ZnCd3Se4 (Pm): minimum direct gap against strain along [100] under uniaxial stress

The strain along [100] under uniaxial stress is sought at which ZnCd3Se4 (Pm) has a minimum direct gap of 0.431 eV, with a tolerance of 0.005 eV. Calculations with LDA in CP2K decide the question. The set of permitted settings is restricted to 0, +0.8, +1.6 and +2.4 %.

Run 1: at +2.4 %, result 0.393 eV. An extreme setting was used first and gave a value below the target. The search is thus confined to the settings on the opposite side, of which +1.6 % is taken next. It yields 0.430 eV. With this result the target of 0.431 eV is reached within the tolerance, and the search stops.